To find which of 9 crystals of space group Cmcm has a maximum atomic spin moment within 0.10 μB of 3.31 μB, I calculated the candidates in turn with r2SCAN, using the unnamed plane-wave code. I should mention that the geometries were relaxed beforehand with PBEsol. For each candidate, the density of states near the Fermi level is known from calculations done before:

```
candidate  DOS within 0.2 eV of the Fermi level (states/eV per atom)
SrMnTeO                                                          0.3
ThMnSe3                                                          0.0
SrFeTeO                                                          0.3
CoCu3                                                            0.6
FeCo2                                                            0.9
CsCuBrCl2                                                        0.6
YMn2GeC                                                          0.4
ThCrSe3                                                          0.4
SrCoTeO                                                          0.4
```

The choice was guided by earlier results on crystals of space group Cmcm: those with a higher density of states near the Fermi level mostly have a smaller maximum atomic spin moment.

1. The first candidate was SrCoTeO. Its maximum atomic spin moment is 0.63 μB.
2. Too low. Next I took ThMnSe3, whose density of states near the Fermi level is lower (0.0 states/eV per atom), and got 4.26 μB.
3. Too high. Next I took SrMnTeO, whose density of states near the Fermi level is higher (0.3 states/eV per atom), and got 3.30 μB.

That makes this the crystal I was after, matching 3.31 μB closely enough.